# Screening crystals that contain phosphorus for a prescribed band gap

Among 12 crystals that contain phosphorus, we look for one with a band gap of 1.19 eV within 0.07 eV. The band gap is calculated for one candidate at a time with r2SCAN in GPAW. The structures were not relaxed with the method used here but with PBEsol. Below, each candidate is listed with its known mean atomic mass.

| candidate | structure | mean atomic mass (u) |
|---|---|---|
| Si2AsP3O14 | P1 | 22.4 |
| Y2InP3 | P-6m2 | 64.3 |
| Ga3As2P | P6_3mc | 65.0 |
| Al4AsP3 | P-4m2 | 34.5 |
| ScP | rock salt | 38.0 |
| Na3P | P6_3/mmc | 25.0 |
| Y2TlP3 | P-6m2 | 79.2 |
| In6Sb4AsP | P3m1 | 106.8 |
| WP | wurtzite | 107.4 |
| LaPS4 | I-4 | 49.7 |
| In4AsP3 | P-4m2 | 78.4 |
| Ga4InAs4P | I-4 | 72.4 |

Among crystals that contain phosphorus, a higher mean atomic mass mostly goes with a smaller band gap. This is known from earlier results. We use it to choose the next candidate.

For In4AsP3, the first candidate, the band gap is 0.82 eV.

Since the value is too low, Ga4InAs4P is taken next for its lower mean atomic mass of 72.4 u. The result is 1.07 eV.

A linear estimate gives a mean atomic mass of about 69.5 u. Among the remaining candidates, Ga3As2P comes closest at 65.0 u. It gives 1.21 eV.

The crystal therefore meets the target. No further candidates were examined.